I want the biaxial strain in the (0001) plane at which LaLuO3 (P3m1) has a volume per atom of 14.440 Å³, to within 0.020 Å³. The runs are MACE-MPA-0 calculations in MACE 0.3.16. My calculations are restricted to -1.6, -0.8, 0, +0.8 and +1.6 %, so the answer has to come from those runs.

Starting point: 0 %, giving 14.674 Å³.

The value so far is too high. Since stretching a crystal usually gives it more volume, I moved to -1.6 %, which gives 14.435 Å³.

Close enough to 14.440 Å³. I stop the search after two runs.

Interpolated between the runs, the value would be exactly 14.440 Å³ at roughly -1.567 %.